## KF (rock salt): setting the band gap by way of the pressure

Here the task is to find which pressure gives KF (rock salt) a band gap of 10.223 eV, within 0.050 eV, and G0W0@PBE calculations in VASP do the work. All crystal structures had been relaxed with PBEsol before these calculations were run. Now, runs can be done at 0, 3, 6 and 9 GPa, but not at any other setting.

Our opening run at 0 GPa yields 9.847 eV. An extreme setting was tried first, and its value is too low. The search therefore moves to the remaining side, starting with 6 GPa, which yields 10.570 eV. From the last two runs, a straight line suggests about 3.1 GPa. So 3 GPa is next, being the nearest we have, and it comes out at 10.254 eV. So we have hit the target of 10.223 eV within the tolerance, and it took three runs in total.